Among 12 crystals of space group Pm, the one with a minimum direct gap of 1.57 eV, within 0.05 eV, is sought. The minimum direct gap is calculated for one candidate at a time, with G0W0@PBE in VASP 6.6.1. Before these calculations, the structures had been relaxed with rev-vdW-DF2.

The mean atomic mass is already known for each candidate. It is listed below.

\begin{tabular}{lr}
\hline
candidate & mean atomic mass (u) \\
\hline
SnPbSeS & 109.24 \\
Ge4S3O & 50.34 \\
Ge4Se3S & 69.94 \\
Ge4Te3S & 88.17 \\
Ge3SnS4 & 58.10 \\
AlBN2 & 16.45 \\
GeSnTeSe & 99.48 \\
Ge3SnTeSe3 & 87.64 \\
WTeS & 114.50 \\
Ge3SnSe4 & 81.56 \\
Mo4Te5Se3 & 104.89 \\
Ge2Sn2Te3Se & 105.56 \\
\hline
\end{tabular}

For crystals of space group Pm, earlier results indicate that a higher mean atomic mass mostly goes with a smaller minimum direct gap. The candidates are chosen with this in mind.

1. A first calculation is made for Ge4Se3S. It gives 1.31 eV.
2. This is too low. So a crystal with a lower mean atomic mass is taken next: Ge3SnS4, with 58.10 u. It gives 1.56 eV.

The target of 1.57 eV is met by this crystal. The search stops here.